Calculations with MACE-MPA-0 in MACE 0.3.16 determine at which strain along [001] under uniaxial stress the density of TaW3Si8 (I4/mmm) reaches 9.62 g/cm³ within 0.01 g/cm³. Calculations are available only at 0, +1, +2 and +3 %.

A first run at 0 % gives 9.69 g/cm³.

The current value is too high, and stretching a crystal usually lowers its density. Accordingly, +1 % is tried next and yields 9.64 g/cm³.

Since the last step fell short, the run at +2 %, further in the same direction, follows and gives 9.58 g/cm³.

No setting meets the tolerance. The target 9.62 g/cm³ lies between the results for the neighbouring settings +1 % and +2 %, and neither is close enough. The closest is +1 %, with 9.64 g/cm³. Linear interpolation reaches the target at about +1.3 %.